We seek the biaxial strain in the (0001) plane at which Cd2SeS (R3m) has a volume per atom of 26.90 Å³. A deviation of 0.02 Å³ is accepted. The volume per atom is calculated with PBEsol, using VASP 6.6.1. Only the settings 0, +0.5, +1 and +1.5 % can be computed. Values between them are not available.

A first calculation at 0 % yields 26.48 Å³. The current value is too low. We recall that stretching a crystal usually gives it more volume. This points to +1 % as the next setting, and the calculation gives 26.77 Å³. A straight line through the last two runs reaches the target at about +1.45 %. The nearest available setting is +1.5 %. It gives 26.91 Å³. This lies within the tolerance of the target, so the search ends.

All runs are collected in the following table. They appear in the order of calculation.

```
strain (%),volume per atom (Å³)
0,26.48
1,26.77
1.5,26.91
```